The aim here is to identify, among 10 crystals of four elements, a crystal whose maximum atomic spin moment equals 3.00 μB within 0.10 μB. Candidates are calculated one after another with LDA in SIESTA. The structures used here are those obtained from a previous relaxation with rVV10.

The table below lists the density of states near the Fermi level of each candidate, taken from earlier calculations.

| candidate | structure | DOS within 0.2 eV of the Fermi level (states/eV per atom) |
|---|---|---|
| Cd2FeBr5Cl | P3m1 | 0.52 |
| FeNi2Br5Cl | P3m1 | 0.50 |
| TiCrCl2O2 | Pmm2 | 0.61 |
| TiCrBr2O2 | Pmm2 | 0.68 |
| MgTiSnTe4 | R3m | 0.54 |
| Mg2FeBr5Cl | P3m1 | 0.43 |
| TaCrTe2Se2 | P-6m2 | 0.81 |
| MnFePBr | Pmm2 | 0.72 |
| ReSnSe2S2 | Cm | 0.64 |
| TaMnTe2Se2 | P-6m2 | 0.74 |

Previous results for crystals of four elements indicate that the maximum atomic spin moment is mostly smaller where the density of states near the Fermi level is higher. This relation informs the selection.

The first calculation, for TaCrTe2Se2, gives a maximum atomic spin moment of 2.23 μB.

Since the value falls short of the target, the next candidate should have a lower density of states near the Fermi level. The choice falls on MnFePBr (0.72 states/eV per atom), which gives 2.53 μB.

A straight line through the last two results places the target at a density of states near the Fermi level of about 0.58 states/eV per atom. Of the remaining candidates, TiCrCl2O2 comes closest, with 0.61 states/eV per atom, and gives 3.06 μB.

This crystal is therefore the one sought, and the search ends.